At which pressure does WMoN (R3m) attain a lattice parameter c of 14.8373 Å, within 0.0040 Å? The question was addressed by a series of PBEsol calculations in VASP. Of all conceivable settings, runs are possible only at 0, 1.5, 3, 4.5 and 6 GPa.

Starting at 0 GPa gave 14.9116 Å. As the result is too high and pressure usually shortens the lattice parameters, the search was moved accordingly. With 1.5 GPa, 14.8918 Å was obtained. From a straight line through the last two points, the target is expected at approximately 5.6 GPa, so the nearest available setting, 6 GPa, was used next, giving 14.8345 Å. The required value of 14.8373 Å is reproduced within the tolerance. No further settings were tried.

The following table collects every run described in this section, ordered as they were made.

```
pressure (GPa)    c (Å)
0               14.9116
1.5             14.8918
6               14.8345
```